We determine the biaxial strain in the (100) plane at which ZrHf3O8 (P-4m2) has a density of 9.594 g/cm³. The tolerance is 0.020 g/cm³. Calculations use r2SCAN as implemented in VASP 6.6.1. Calculations are available only at -2, -1, 0, +1 and +2 %.

At 0 %, the first calculation yields 9.471 g/cm³. The current result is too low. It is known that stretching a crystal usually lowers its density. This points to −2 %, which yields 9.706 g/cm³. A straight line through the last two runs reaches the target near −1.0 %. The nearest available setting is −1 %. It gives 9.588 g/cm³. It matches 9.594 g/cm³ within the tolerance. The search ends after three runs.